We looked for the biaxial strain in the (001) plane at which the mean nearest-neighbour distance of BaSrHfTiO6 (Pmmm) comes to 2.1843 Å, give or take 0.0006 Å. All runs were done with PBE in GPAW. The available runs cover -0.5, 0, +0.5 and +1 %, and nothing in between or beyond.

The first run, at 0 %, gives 2.1830 Å. So far the result is too low. We know that stretching a crystal usually moves its atoms apart, so the search moves to +1 %. That run gives 2.1885 Å.

Somewhere between 0 % and +1 % the target is reached. A run at +0.5 %, in that range, gives 2.1861 Å. The results for 0 % and +0.5 % bracket the target of 2.1843 Å, and there is no setting between them. Neither is within the tolerance, so the search stops without a match. The nearest result is 2.1830 Å, from 0 %. Connecting the two results by a straight line, the target is met at about +0.21 %.